Which of 12 crystals of space group I-4 reaches a band gap of 1.7 eV, within 0.2 eV? Candidates are calculated one after another with PBE in ABINIT 10.8.3. Earlier calculations provide the following formation energies for the candidates.

| candidate | formation energy (eV/atom) |
|---|---|
| AlAgSi2N4 | −0.742 |
| SrZrTiPbO6 | −2.775 |
| Ga5Sb4As | −0.194 |
| SiGeO4 | −2.156 |
| Ba2WMoO8 | −2.611 |
| BaSrRuSnO6 | −1.882 |
| AlCuSi2N4 | −0.898 |
| SnSiO4 | −1.994 |
| Hf2SiGeO8 | −2.792 |
| NaAlSi2N4 | −0.937 |
| SrHfTiPbO6 | −2.805 |
| Ga5As4P | −0.365 |

Earlier results for crystals of space group I-4 mostly pair a higher formation energy with a smaller band gap. The next candidate is chosen on that basis.

The first candidate is SiGeO4, with a band gap of 4.6 eV. The value is too high. Ga5As4P, whose formation energy is higher at −0.365 eV/atom, gives 0.4 eV. Linear estimate: formation energy near −0.919 eV/atom. The nearest remaining candidate, NaAlSi2N4 at −0.937 eV/atom, gives 3.0 eV. A straight-line estimate gives a formation energy of about −0.651 eV/atom. Of the remaining candidates, AlAgSi2N4 at −0.742 eV/atom is nearest. Result: 1.7 eV. That meets the target within the tolerance. This crystal is the one sought, and the search ends here.